For TiO2 (anatase), the goal is a shortest interatomic distance of 1.909 Å within 0.003 Å, and PBE calculations in the unnamed code are used to find the pressure that achieves it. Because the runs could be performed only at -2, -1, 0, 0.9, 2.1, 4.5, 9, 15, 22.5 and 30 GPa, the search for the wanted value is restricted to these settings.

We begin at -1 GPa, which yields 1.949 Å.

The value so far was too high. Because pressure usually brings the atoms closer together, the next run used 0.9 GPa, which gave 1.943 Å.

From the last two runs, a linear estimate puts the target at roughly 11.67 GPa. At 9 GPa, the closest setting available, the result is 1.922 Å.

A straight line through the last two runs reaches the target at about 14.01 GPa. The nearest available setting is 15 GPa, which gives 1.909 Å.

The result falls within the tolerance, which ends the search after four runs.